This search looks for the biaxial strain in the (0001) plane at which the density of Ni3SnPbS2 (R-3m) hits 7.659 g/cm³ to within 0.010 g/cm³, using PBE as implemented in GPAW. Calculations can be done at -1.2, 0, +1.2 and +2.4 %, and at no other setting.

Our first setting is -1.2 %. It gives 7.731 g/cm³. Our last value was too high, and since stretching a crystal usually lowers its density, we know where to look next. The run at +1.2 % gives 7.576 g/cm³. A straight line through the last two runs reaches the target at about -0.1 %. The nearest setting we can use is 0 %, and it gives 7.656 g/cm³. This is within the tolerance, and the search is complete after three runs.